**The volume per atom of crystals that contain lead: looking for a target value**

The question in this section is which of 10 crystals that contain lead has a volume per atom of 14.337 Å³, to within 0.600 Å³. The volume per atom was calculated one candidate at a time with PBE in VASP. The mean atomic mass of each candidate is already known and is listed in the table below.

```
candidate       structure  mean atomic mass (u)
Sn3PbO8              Cmmm                    58
SnPb          zinc blende                   163
LaNi2SiPb            I4mm                    98
BaSrPb2S4O16           Pm                    43
FeCoAgPb            F-43m                   107
Mg15V11InPb2           Cm                    50
BaZr2PbO6           I-42m                    62
SiPb2C               Pmm2                   114
Pb6TeS5              P2/m                   128
CaPbH4             Pmn2_1                    42
```

For crystals that contain lead, earlier results suggest that a higher mean atomic mass usually goes with a larger volume per atom. This trend helped to decide which candidate to try next.

The first candidate is LaNi2SiPb, and its volume per atom comes out as 19.504 Å³. Since the result is too high, I moved to BaZr2PbO6, whose mean atomic mass is lower at 62 u, and this gives 14.816 Å³. This is within the tolerance, so this crystal is the one that was being looked for.